Among 9 phosphorus interstitials, we want one whose defect formation energy is 1.209 eV, within 0.070 eV. The defect formation energy is calculated for each candidate in turn, with PBEsol in VASP.

The maximum shift of a host atom for each candidate is already known from earlier calculations:

<table>
<tr><th>candidate</th><th>crystal structure</th><th>defect</th><th>max. shift of a host atom (Å)</th></tr>
<tr><td>AlGa2P2N</td><td>Imm2</td><td>P interstitial, cell of 31 atoms</td><td>0.98</td></tr>
<tr><td>Al2PN</td><td>P3m1</td><td>P interstitial, −2% biaxial strain in the (0001) plane, cell of 37 atoms</td><td>1.68</td></tr>
<tr><td>Na4HgP2</td><td>R-3m</td><td>P interstitial, cell of 29 atoms</td><td>2.33</td></tr>
<tr><td>Al2GaAs2P</td><td>P3m1</td><td>P interstitial, cell of 25 atoms</td><td>1.10</td></tr>
<tr><td>TaNbMoP3</td><td>P3m1</td><td>P interstitial, +1% biaxial strain in the (0001) plane, cell of 25 atoms</td><td>0.25</td></tr>
<tr><td>In2SbP</td><td>R3m</td><td>P interstitial, cell of 29 atoms</td><td>1.64</td></tr>
<tr><td>In8Sb7P</td><td>Cm</td><td>P interstitial, cell of 33 atoms</td><td>1.66</td></tr>
<tr><td>GaIn3As2P2</td><td>Pm</td><td>P interstitial, cell of 33 atoms</td><td>1.14</td></tr>
<tr><td>NiSi3P4</td><td>I-42m</td><td>P interstitial, cell of 33 atoms</td><td>0.95</td></tr>
</table>

Within phosphorus interstitials, the defect formation energy is mostly lower when the maximum shift of a host atom is larger, based on earlier results. We lean on that here.

For the first candidate, the P interstitial in In2SbP, the defect formation energy is 1.830 eV.

Since the value is too high, we try the P interstitial in Na4HgP2, which has a larger maximum shift of a host atom of 2.33 Å. Result: 1.160 eV.

This is the crystal we were looking for, so the search stops after two runs.